# Locating the biaxial strain in the (0001) plane that yields a desired in-plane stress for AlGa2In3P6 (P3m1)

We determine the biaxial strain in the (0001) plane at which AlGa2In3P6 (P3m1) attains an in-plane stress of 2.8 GPa to within 0.3 GPa, using PBEsol in VASP. No setting other than -2.4, -1.2, +1.2 and +2.4 % can be sampled.

At -1.2 %, the initial calculation yields -2.0 GPa. +1.2 % is chosen next because the value is too low and more stretching needs more tensile stress. This run gives 1.8 GPa. The result moved toward the target without reaching it. A run further on, at +2.4 %, returns 3.5 GPa. Between the neighbouring settings +1.2 % and +2.4 %, the results enclose the target of 2.8 GPa without either falling inside the tolerance. The best available value is 3.5 GPa, obtained with +2.4 %. Interpolating linearly, the target would be reached at about +1.9 %.